This part searches for a value of the pressure that brings the volume per atom of GaSe (P6_3/mmc) to 23.9 Å³. Results within 0.1 Å³ count as a match. The method is PBE+D3(BJ), and the program is GPAW 26.7.0. Results can be computed for 0, 0.5, 1 and 1.5 GPa, but not for any other setting.

At 0 GPa, the first run gives 24.6 Å³. So far the result is too high. Since pressure lowers the volume per atom, the next setting should be 1 GPa. The run with 1 GPa gives 23.9 Å³. This value is close enough to 23.9 Å³. No further runs are needed.